Out of 12 zinc-doped crystals, we want the one with a substitution energy of 1.56 eV, within 0.10 eV. Candidates are calculated in turn with PBEsol, using VASP 6.6.1. Earlier calculations provide the distance to the site's neighbours for every candidate, listed in the following table.

| candidate | crystal structure | defect | mean distance to neighbours (Å) |
|---|---|---|---|
| Na3Sb | P6_3/mmc | Zn-doped, cell of 24 atoms | 3.3543 |
| LaMgNi4 | F-43m | Zn-doped, cell of 24 atoms | 2.9234 |
| AlBSb2 | R3m | Zn-doped, cell of 28 atoms | 2.6181 |
| Al3GaB2N6 | Cm | Zn-doped, cell of 36 atoms | 1.9646 |
| ScAlGaN3 | I4mm | Zn-doped, cell of 30 atoms | 2.1995 |
| LiH2N | I-4 | Zn-doped, cell of 32 atoms | 2.0411 |
| B4AsN3 | Pmm2 | Zn-doped, cell of 32 atoms | 1.9033 |
| Li2InNi | F-43m | Zn-doped, cell of 32 atoms | 2.5937 |
| Al2Ru | Fddd | Zn-doped, cell of 24 atoms | 2.6345 |
| Li2Ta2PbO7 | I4/mmm | Zn-doped, cell of 24 atoms | 2.0093 |
| GaCo3SnS2 | R-3m | Zn-doped, cell of 28 atoms | 2.6802 |
| MgAlGaO4 | Imma | Zn-doped, cell of 28 atoms | 1.9624 |

Among zinc-doped crystals, a larger distance to the site's neighbours has mostly gone with a lower substitution energy in earlier results. That guides which candidate we try.

We start with Zn-doped MgAlGaO4: 2.49 eV. That is too high, so the next pick has a larger distance to the site's neighbours: Zn-doped ScAlGaN3, at 2.1995 Å. It gives 1.55 eV. The search stops with this crystal, since it is the one we were looking for.